The target is a band gap of 0.27 eV ± 0.02 eV for MoTeSe (P-6m2). The biaxial strain in the (0001) plane is varied, and each setting is evaluated with PBE in GPAW. The geometries were taken from an earlier relaxation with PBE+D3(BJ). The runs are restricted to the settings -2.25, -1.5, -0.75 and 0 %.

An initial calculation at 0 % resulted in 0.59 eV. The first run was made at the extreme end of the available settings, and its result was too high. Only settings on one side therefore remain, and -1.5 % was taken next. It gave 0.39 eV.

A linear estimate from the last two results places the target near -2.40 %. The closest available setting is -2.25 %, which gave 0.27 eV. The target of 0.27 eV is thereby met within the tolerance, and the search was stopped.